# Searching among crystals of three elements for a target band gap

Among 9 crystals of three elements, a crystal is sought with a band gap of 3.1 eV, within a tolerance of 0.2 eV. The band gap of each candidate is calculated in turn with LDA, using the unnamed plane-wave code. The volume per atom of each candidate is known from earlier calculations and is listed below.

| candidate | structure | volume per atom (Å³) |
|---|---|---|
| Ti3AlC2 | P6_3/mmc | 12.14 |
| LaNi2Ge2 | I4/mmm | 16.43 |
| ScAl3N4 | Cm | 11.05 |
| Zn7BeO8 | Cm | 10.64 |
| Al2SiO5 | Pnnm | 10.46 |
| GeCN2 | R-3m | 12.49 |
| Ga2AsN | Cm | 15.77 |
| Rb2PdC2 | P-3m1 | 24.36 |
| ScCo2Si2 | I4/mmm | 12.89 |

The choice is guided by a trend in earlier results for crystals of three elements: those with a larger volume per atom mostly show a smaller band gap.

The first calculation, for Ti3AlC2, gives a band gap of 0.0 eV. The result lies below the target. A candidate with a smaller volume per atom is therefore selected, namely Al2SiO5, at 10.46 Å³, and its calculation yields 5.0 eV. A straight line through the preceding two results meets the target at a volume per atom of approximately 11.10 Å³. The candidate closest to this is ScAl3N4, with 11.05 Å³, and it yields 3.8 eV. On the basis of the results obtained so far and the criterion that guided the search, the desired crystal would be expected to have a volume per atom between 11.05 Å³ and 12.14 Å³. None of the remaining candidates falls within this interval, and the search therefore ends without a match. The closest result was that of ScAl3N4, at 3.8 eV.